Here the biaxial strain in the (001) plane is varied until the calculated strain normal to the plane of ZnCu2GeSe4 (I-42m) lies within 0.30 % of 1.40 %. All runs use PBEsol in the unnamed plane-wave code. Runs are possible only at the following settings: -2, -1, +1 and +2 %.

The search begins at +1 %, where the calculation gives -1.25 %. The value obtained so far is too low. Because a crystal that is stretched in a plane usually gets thinner across it, the search moves to -1 %, which gives 1.24 %. This meets the target within the allowed tolerance, and the search ends with two runs in total.